# Searching crystals that contain sulfur for a chosen minimum direct gap

We search among 12 crystals that contain sulfur for one with a minimum direct gap of 1.03 eV. A difference of 0.10 eV is allowed. Each candidate is calculated in turn with HSE06 in VASP 6.6.1. The structures used here come from an earlier relaxation with r2SCAN.

Each candidate's mean atomic mass is known in advance. It is listed below.

\begin{tabular}{lrr}
\hline
candidate & structure & mean atomic mass (u) \\
\hline
Tl3AsS3 & R3m & 112 \\
TiSn3Se4S4 & Cm & 71 \\
Zn3CdS4 & P-4m2 & 55 \\
In3CuSb2S2 & P-4m2 & 89 \\
ReTeS & F-43m & 115 \\
Be2SeS & I-42d & 32 \\
Zn2CdHg3S6 & P3m1 & 86 \\
ScTlAg2S4 & I-4 & 74 \\
AlCuS2 & I-42d & 39 \\
CuSbS2 & Pnma & 62 \\
Pb6Te2SeS3 & C2/m & 139 \\
GaAsS4 & I-4 & 45 \\
\hline
\end{tabular}

Earlier results for crystals that contain sulfur show a pattern. Those with a higher mean atomic mass mostly have a smaller minimum direct gap. We use this to choose the next candidate.

The search begins with Be2SeS, which gives 3.72 eV. Too high. We need a higher mean atomic mass, so we take Tl3AsS3 (112 u). It gives 1.74 eV. The value is above the target. Next comes Pb6Te2SeS3, whose mean atomic mass is higher at 139 u. The result is 1.00 eV. It is within the tolerance, so the search ends with this crystal.